For BP (zinc blende), we look for the biaxial strain in the (111) plane at which the band gap comes to 2.08 eV, allowing a deviation of 0.02 eV. Each run uses GFN1-xTB in tblite. Calculations are available only at the following settings: -4.5, -3, -1.5 and 0 %.

The first run, at -3 %, gives 1.86 eV.

Because the result is too low and one run gives no direction, we add a run at 0 %, which yields 2.08 eV.

We have reached the target of 2.08 eV within the tolerance, so we stop.